**Finding the pressure that gives SrCN2 (R-3m) a chosen mean nearest-neighbour distance**

Which pressure gives SrCN2 (R-3m) a mean nearest-neighbour distance of 1.585 Å, within 0.002 Å? We find out by calculation with rev-vdW-DF2 in CP2K 2026.2. Runs are available only at 0, 2, 4, 6 and 8 GPa.

The search starts at 0 GPa, which gives 1.594 Å. So far the value is too high. We know that pressure usually brings the atoms closer together. The search therefore moves to 4 GPa. The result is 1.576 Å.

Fitting a straight line to the last two runs gives about 2.0 GPa. So the next run is at 2 GPa. It gives 1.584 Å. This falls within the tolerance. No further runs are needed.